I looked for the biaxial strain in the (100) plane that brings the effective hole mass of RbBSe3 (P2_1/c) to 1.007 mₑ, within 0.009 mₑ, using PBEsol in GPAW. Keep in mind that runs are only possible at -0.8, 0, +0.8 and +1.6 %, so the answer has to be one of those settings.

The first setting tried is 0 %, which gives 1.027 mₑ. Too high. With only one point it isn't clear which way to move, so I tried -0.8 % next and got 0.983 mₑ. No setting hits the target here. -0.8 % and 0 % are neighbours, and 1.007 mₑ lies between their results, but neither lands within the tolerance. The closest is 0 %, with 1.027 mₑ. A straight line between the two results reaches 1.007 mₑ at about -0.36 %.